**Screening crystals that contain nickel by density**

The aim is to find, among 17 crystals that contain nickel, a crystal whose density is 6.748 g/cm³ within 0.300 g/cm³. We calculate one candidate after another, using PBEsol in the unnamed code.

For every candidate we already know the mean atomic mass, given in the following table.

\begin{tabular}{lrr}
\hline
candidate & structure & mean atomic mass (u) \\
\hline
NiSi2 & fluorite & 38.29 \\
NiS2 & Pnnm & 40.94 \\
La3Ni2O7 & I4/mmm & 53.84 \\
NiPt & R-3m & 126.89 \\
NiGe & Cmcm & 65.66 \\
FeNi3 & Cu3Au type & 57.98 \\
AlNi3 & Fmm2 & 50.77 \\
Al2Ni3 & P4/mmm & 46.01 \\
NiCuAu & P3m1 & 106.40 \\
CaNi2 & cubic Laves & 52.49 \\
K2NiO2 & I4/mmm & 33.78 \\
NiGe & P4/mmm & 65.66 \\
NiSb & NiAs type & 90.23 \\
Ni5Si2 & Immm & 49.95 \\
BaNiF6 & R-3m & 38.75 \\
NiSb & zinc blende & 90.23 \\
AlNi & Cmmm & 42.84 \\
\hline
\end{tabular}

Earlier results for crystals that contain nickel show that those with a higher mean atomic mass mostly have a higher density, and we use this to guide the choice.

NiSb (NiAs type) goes first, with a density of 8.892 g/cm³.

The value is too high. NiGe (Cmcm) has a lower mean atomic mass, namely 65.66 u, so it comes next, giving 8.485 g/cm³.

That is too high, so next comes a crystal with a lower mean atomic mass: AlNi3, whose mean atomic mass is 50.77 u. It gives 7.650 g/cm³.

Going by a linear estimate through the last two results, the target lies at a mean atomic mass near 34.69 u. Among the remaining crystals, K2NiO2 is closest with 33.78 u, and it gives 2.899 g/cm³.

Drawing a straight line through the last two points, we expect the target at a mean atomic mass of roughly 47.54 u. Al2Ni3, with 46.01 u, is nearest among those left. Its result is 6.678 g/cm³.

The value agrees with the target within the tolerance, and the search is complete after five runs.